**On the share of Ni replaced by Pt required for a given mean nearest-neighbour distance of LaNi5 (P6/mmm)**

For LaNi5 (P6/mmm), the share of Ni replaced by Pt is sought at which the mean nearest-neighbour distance equals 2.670 Å within a tolerance of 0.010 Å. The calculations are done with PBE in GPAW. Runs are possible at 0, 20, 60, 80 and 100 %, and at no intermediate or other setting.

Starting at 20 %, the calculation gives 2.550 Å.

The value is too low, but the direction in which to move is not yet known. A second run is therefore made at 80 %, giving 2.698 Å.

Taking the last two runs and assuming a straight line, the target is expected near 69 %. The nearest possible setting is 60 %, and it gives 2.669 Å.

The result agrees with the target of 2.670 Å within the tolerance, so the search is complete after three runs.